# Screening crystals that contain antimony for a target maximum zone-centre phonon frequency without LO shift

We search 11 crystals that contain antimony for a maximum zone-centre phonon frequency without LO shift of 855 cm⁻¹, allowing 30 cm⁻¹. The candidates are calculated one after another with PBE, using CP2K.

Each candidate's mean atomic mass is already available, as the table shows.

```
candidate      structure  mean atomic mass (u)
K2TaSbO6           Fm-3m                 47.69
TaSbO5              Amm2                 54.67
GaSb         zinc blende                 95.74
AlGa2In2Sb5          R3m                100.49
Nb3Sb              Pm-3n                100.12
GaIn3Sb2P2          Cmm2                 89.96
ZrCdSbN             P3m1                 84.85
PtSb           NiAs type                158.42
Bi5Sb3               R3m                176.27
PdSb           NiAs type                114.09
LaSb           rock salt                130.34
```

In crystals that contain antimony, as earlier results show, the maximum zone-centre phonon frequency without LO shift is mostly lower where the mean atomic mass is higher. This points to which candidate to take. The search starts with Bi5Sb3, which gives 131 cm⁻¹. To bring the value up, we pick a crystal whose mean atomic mass is lower: ZrCdSbN, at 84.85 u. The result is 709 cm⁻¹. A straight line through the last two results puts the target at a mean atomic mass of about 61.76 u. Among the remaining candidates, TaSbO5 comes nearest, with 54.67 u, and gives 845 cm⁻¹. This crystal meets the target of 855 cm⁻¹ within the tolerance, so it is the one we wanted.